**Biaxial strain in the (001) plane required for a given volume per atom of SnO2 (rutile)**

Question: at which biaxial strain in the (001) plane does the volume per atom of SnO2 (rutile) reach 13.3 Å³, within 0.1 Å³? Calculations with revPBE+D3(BJ) in SIESTA are used to answer it. The settings at which a run can be performed are -1.5, 0, +1.5 and +3 %, and no intermediate values are available.

Run 1 is made at 0 %. Result: 12.8 Å³. With the result too low, the search turns to the side indicated by physics: stretching a crystal usually gives it more volume. Accordingly, +1.5 % is run next and returns 13.0 Å³.

By a linear estimate through the last two points, the target lies at about +3.8 %. The next run uses +3 % and yields 13.3 Å³. The target is met at +3 %, with 13.3 Å³, after three runs.